Searching among crystals that contain hafnium for a prescribed minimum direct gap

Which of 14 crystals that contain hafnium attains a minimum direct gap of 1.45 eV, within a tolerance of 0.10 eV? Candidates are calculated in turn, at the PBE+D3(BJ) level in VASP 6.6.1. From earlier work, the mean nearest-neighbour distance is available for each of the candidates, and is collected in the following table.

```
candidate          mean nearest-neighbour distance (Å)
ZrHfBr4Cl4 (P2)                                   2.47
Zr3HfSe6S2 (Pm)                                   2.61
Hf2TiSnS8 (P2/m)                                  2.49
HfTiBr5Cl3 (P1)                                   2.41
ZrHf2S6 (P-3m1)                                   2.54
HfPt2Se6 (C2/m)                                   2.55
ZrHfSe3S3 (Pm)                                    2.44
HfTiGe2O8 (Pmm2)                                  1.89
Hf2SnSe3S3 (Cm)                                   2.59
HfTi3N4Cl4 (Cmm2)                                 2.16
HfS2 (CdI2 type)                                  2.54
Hf2SnS6 (C2/m)                                    2.53
ZrHfSi2O8 (Pmm2)                                  1.87
ZrHfSi2O8 (C2/m)                                  1.79
```

The choice is guided by earlier results for crystals that contain hafnium, in which the minimum direct gap is mostly smaller where the mean nearest-neighbour distance is larger. Starting with Hf2SnSe3S3, one obtains a minimum direct gap of 0.83 eV. As the result falls short of the target, the next candidate should have a smaller mean nearest-neighbour distance. HfTiBr5Cl3, with 2.41 Å, yields 1.79 eV. Of the candidates not yet calculated, ZrHfBr4Cl4, with a mean nearest-neighbour distance of 2.47 Å, lies nearest to the linear estimate of 2.47 Å. It gives 2.94 eV. That ZrHfBr4Cl4 moves the result away from the target indicates that the mean nearest-neighbour distance is only a partial guide. The search is continued. The next candidate, ZrHf2S6, has a larger mean nearest-neighbour distance, namely 2.54 Å, since the last result was too high. Its value is 1.46 eV. The target of 1.45 eV is matched to within the tolerance, and the search among the crystals stops here.